For HfSnSe2S2 (P3m1), which pressure brings the maximum zone-centre phonon frequency without LO shift to 336.5 cm⁻¹, give or take 0.8 cm⁻¹? We find out by running PBE+D3(BJ) in VASP 6.6.1. Only the settings 0, 1, 2 and 4 GPa can actually be computed here.

Our first calculation is at 1 GPa, and it gives 332.0 cm⁻¹. That is too low, and one run cannot tell us which way to go, so we try 2 GPa next. It gives 336.0 cm⁻¹. This is within the tolerance, and no further runs are needed.